Which of the films that contain arsenic reaches the wanted electron affinity

Which of 11 films that contain arsenic has an electron affinity of 4.264 eV, within 0.040 eV? The candidates were calculated one at a time with PBE+D3 in GPAW to answer this. The geometries were taken from an earlier relaxation with PBEsol. The following table gathers the band gap of the candidates, taken from earlier calculations.

\begin{tabular}{lrrr}
\hline
candidate & crystal structure & film & band gap (eV) \\
\hline
Hg2AsI(11-20) & R3m & 6.8 Å & 1.682 \\
Ga3As2P(100) & Imm2 & 7.9 Å & 1.097 \\
BiAsO4(001) & I4\_1/a & 8.7 Å & 2.596 \\
Cd2AsCl(11-20) & P3m1 & 4.4 Å & 1.834 \\
GaInSbAs(11-20) & P3m1 & 4.3 Å & 1.424 \\
ZnGeAsP(11-20) & R3m & 7.8 Å & 0.421 \\
Al3Ga2As3P2(010) & Cm & 5.9 Å & 0.330 \\
Ga5AsP4(010) & Cm & 7.8 Å & 1.175 \\
Mg2AsCl(11-20) & R3m & 4.4 Å & 1.811 \\
AlGa2SbAs2(11-20) & P3m1 & 8.3 Å & 0.854 \\
Ga2AsP(110) & I-42d & 13.7 Å & 0.841 \\
\hline
\end{tabular}

Since earlier results for films that contain arsenic mostly pair a larger band gap with a smaller electron affinity, candidates were chosen with this in mind. The search begins with Ga3As2P(100), which gives an electron affinity of 3.902 eV. To raise the value, the search moves to a smaller band gap and takes ZnGeAsP(11-20) (0.421 eV), which gives 4.584 eV. A linear estimate from the two latest results places the target near a band gap of 0.738 eV, so Ga2AsP(110), whose band gap of 0.841 eV is the closest among those remaining, is next. It gives 4.259 eV. This is the crystal the search was looking for, so no further candidates were examined.